Calculations with HSEsol in the unnamed code are used to find, among 12 crystals that contain phosphorus, a crystal with a band gap of 6.8 eV, within 0.1 eV. The candidates are treated one at a time. The crystal structures used in these calculations had previously been relaxed with PBEsol. The mean atomic mass of each candidate is already known and is listed in the following table.

```
candidate     structure  mean atomic mass (u)
ScGaP2O8            P-4                  25.4
AlGaInP3           P3m1                  50.7
NaMgP            P6_3mc                  26.1
AlGa3SbAs2P          Cm                  67.3
AlIn4Sb2P3           Cm                  82.3
InNi2PO6             R3                  35.9
InAgPBr      I2_12_12_1                  83.4
Ga3As2P            Imm2                  65.0
NaHgP            P6_3mc                  84.9
K4CdP2             R-3m                  47.2
Al3AsPN            P3m1                  33.5
Al3In2As4P         Imm2                  64.1
```

In selecting candidates, use is made of the observation, based on earlier results for crystals that contain phosphorus, that a higher mean atomic mass is mostly associated with a smaller band gap.

1. Starting with AlGaInP3, the calculated band gap is 1.9 eV.
2. The result is below the target, which points to a crystal with a lower mean atomic mass. For NaMgP, with a mean atomic mass of 26.1 u, the value obtained is 1.5 eV.
3. With NaMgP, the result diverged from the target in spite of the rule of thumb, which suggests that more than the mean atomic mass is involved. To raise the result, a candidate with a lower mean atomic mass is selected, namely ScGaP2O8 (25.4 u). It yields 6.8 eV.

This crystal is therefore the one that was sought, and the search ends after three runs.